For Al2CoNi (P4/mmm), we look for the biaxial strain in the (100) plane that gives a volume per atom of 11.23 Å³ within 0.03 Å³. Each run is a calculation with LDA in CP2K. Runs are available at -1.2, 0, +1.2 and +2.4 % and at no other settings.

Starting at 0 %, the value comes out as 11.06 Å³.

The value obtained so far is too low. Since stretching a crystal usually gives it more volume, the next run uses +2.4 %, which gives 11.32 Å³.

From the last two runs, a linear estimate gives about +1.6 %. The next run is made at +1.2 %, the setting closest to it, with the result 11.18 Å³.

Since +1.2 % and +2.4 % are neighbouring settings whose results bracket the target of 11.23 Å³, and neither result is within the tolerance, no available setting satisfies the condition. The nearest result is 11.18 Å³, obtained with +1.2 %. By linear interpolation the target corresponds to about +1.6 %.